## Screening of crystals that contain chlorine for a wanted formation energy

To identify which of 14 crystals that contain chlorine reaches a formation energy of -1.2833 eV/atom, within 0.0300 eV/atom, the candidates are calculated in turn with PBEsol in VASP.

The mean nearest-neighbour distance of each candidate is known from earlier calculations and is listed below.

```json
[
  {"candidate": "Bi2Cl5F (I4/mmm)", "mean nearest-neighbour distance (Å)": 2.53},
  {"candidate": "Rb2TeI3Cl3 (R3m)", "mean nearest-neighbour distance (Å)": 2.92},
  {"candidate": "Cs2Ga2Br3Cl3 (Fmm2)", "mean nearest-neighbour distance (Å)": 2.75},
  {"candidate": "RbCl3 (I4/mmm)", "mean nearest-neighbour distance (Å)": 2.98},
  {"candidate": "Cd3Br2Cl2F2 (Fmmm)", "mean nearest-neighbour distance (Å)": 2.37},
  {"candidate": "Cs2GaTlCl6 (Fm-3m)", "mean nearest-neighbour distance (Å)": 2.72},
  {"candidate": "Cs2AgAuBr5Cl (Fmm2)", "mean nearest-neighbour distance (Å)": 2.71},
  {"candidate": "Ca2AsCl (P3m1)", "mean nearest-neighbour distance (Å)": 2.81},
  {"candidate": "Li4NCl (R-3m)", "mean nearest-neighbour distance (Å)": 2.07},
  {"candidate": "KClO3 (P2_1/m)", "mean nearest-neighbour distance (Å)": 1.76},
  {"candidate": "Na4AgBr2Cl3 (Immm)", "mean nearest-neighbour distance (Å)": 2.78},
  {"candidate": "KAuCl2 (Amm2)", "mean nearest-neighbour distance (Å)": 2.68},
  {"candidate": "K3AgCl4 (Pm-3m)", "mean nearest-neighbour distance (Å)": 3.01},
  {"candidate": "Ba10As5Br4Cl (R-3m)", "mean nearest-neighbour distance (Å)": 3.28}
]
```

Earlier results for crystals that contain chlorine indicate that a larger mean nearest-neighbour distance mostly comes with a lower formation energy, and the candidates are chosen with this in mind.

1. For Ca2AsCl, taken first, the formation energy is found to be -1.6468 eV/atom.
2. As the value is too low, Cd3Br2Cl2F2 is calculated next, its mean nearest-neighbour distance being smaller at 2.37 Å. The result is -1.2781 eV/atom.

This crystal matches the target of -1.2833 eV/atom, and the search is stopped.